## Looking through films with (10-11) faces for the required surface energy

The task is to find, among 10 films with (10-11) faces, a crystal whose surface energy is 0.274 J/m² to within 0.040 J/m². Each candidate is calculated separately using Quantum ESPRESSO 7.5 with PBE.

For each candidate, the mean nearest-neighbour distance from earlier calculations is listed below.

| candidate | crystal structure | film | mean nearest-neighbour distance (Å) |
|---|---|---|---|
| Bi(10-11) | R-3m | 15.1 Å | 3.123 |
| GeSb2Te4(10-11) | R-3m | 7.5 Å | 2.838 |
| Li2HfN2(10-11) | P-3m1 | 5.0 Å | 2.045 |
| CaAl2Ge2(10-11) | P-3m1 | 9.7 Å | 2.620 |
| Li6TeO6(10-11) | R-3 | 10.0 Å | 1.924 |
| In2O3(10-11) | R-3c | 9.2 Å | 2.085 |
| AgAu(10-11) | R-3m | 10.1 Å | 2.875 |
| SrAl2Si2(10-11) | P-3m1 | 13.1 Å | 2.621 |
| In(10-11) | R-3m | 8.6 Å | 3.263 |
| Cu3Pd2(10-11) | R-3m | 7.0 Å | 2.520 |

For films with (10-11) faces, the surface energy is mostly lower where the mean nearest-neighbour distance is larger, according to earlier results. This guided my choice.

I started with CaAl2Ge2(10-11). Its surface energy comes out as 0.873 J/m². Above target, so the next candidate is In(10-11), with a larger mean nearest-neighbour distance of 3.263 Å. It gives 0.280 J/m². This is the crystal I was looking for, so the search ends after two runs.